# Searching crystals of three elements for a wanted formation energy

Here the candidates are 10 crystals of three elements, and the target is a formation energy of -2.240 eV/atom within 0.090 eV/atom. We compute it with PBEsol in Quantum ESPRESSO 7.5 for one crystal at a time. As a guide we use the mean atomic mass, known for all candidates and listed below.

| candidate | mean atomic mass (u) |
|---|---|
| AlInS3 (R3c) | 47.6 |
| NbWSi4 (Cmme) | 64.8 |
| CsBiF6 (R-3) | 57.0 |
| TaCo2Mo (Cmmm) | 98.7 |
| MnNi2Sn (Heusler) | 72.8 |
| Ti4TaN5 (Immm) | 44.2 |
| LaVO4 (I4_1/a) | 42.3 |
| Ta2W2Mo (Fmm2) | 165.1 |
| Co2NiRh3 (R32) | 80.9 |
| WSiGe (P4mm) | 94.9 |

Among crystals of three elements, a higher mean atomic mass has so far mostly gone with a higher formation energy. This guides the choice of the next candidate.

1. The first calculation, for TaCo2Mo, gives -0.039 eV/atom.
2. That is too high, so the next candidate has a lower mean atomic mass: LaVO4, with 42.3 u. It gives -3.081 eV/atom.
3. A linear estimate from the last two points suggests a mean atomic mass near 57.9 u. The closest remaining candidate is CsBiF6, at 57.0 u, which gives -2.253 eV/atom.

The search ends here, since this is the crystal we wanted.